### Which biaxial strain in the (0001) plane gives Al6GaN7 (R3m) the band gap we want?

Using PBEsol in VASP, I look for the biaxial strain in the (0001) plane at which the band gap of Al6GaN7 (R3m) equals 2.84 eV, within 0.02 eV. Keep in mind that the calculations cover just -3, -1.5, 0, +1.5 and +3 %. Values in between were not computed.

At 0 %, the first result is 2.75 eV. Since the result is too low and one run shows no direction, I add a run at +3 %. It gives 2.90 eV. According to a linear estimate from the last two runs, about +1.8 % should hit the target. The nearest available choice is +1.5 %. It yields 2.84 eV. The result lies within the tolerance, so I am done after three runs.